Which of 10 crystals of space group P6_3/mmc has a maximum zone-centre phonon frequency without LO shift of 258 cm⁻¹, within 30 cm⁻¹? The maximum zone-centre phonon frequency without LO shift is calculated with PBEsol in VASP 6.6.1, one candidate at a time.

Already known for every candidate is its mean atomic mass, given here.

```
candidate  mean atomic mass (u)
Ni2Sn                     78.70
C                         12.01
LiLaSi                    57.98
CsMgCl3                   52.71
SrAgP                     75.49
CaHCl                     25.51
YAl3                      42.46
LaZnPd2                  104.28
V4SiC3                    33.49
CdCuSi                    68.01
```

The choice is guided by earlier results for crystals of space group P6_3/mmc: where the mean atomic mass is higher, the maximum zone-centre phonon frequency without LO shift is mostly lower.

First up: C, with a maximum zone-centre phonon frequency without LO shift of 1318 cm⁻¹.

Too high. Turning to a higher mean atomic mass, the next candidate is Ni2Sn (78.70 u), which gives 262 cm⁻¹.

This crystal is the one sought, matching 258 cm⁻¹. The search ends after two runs.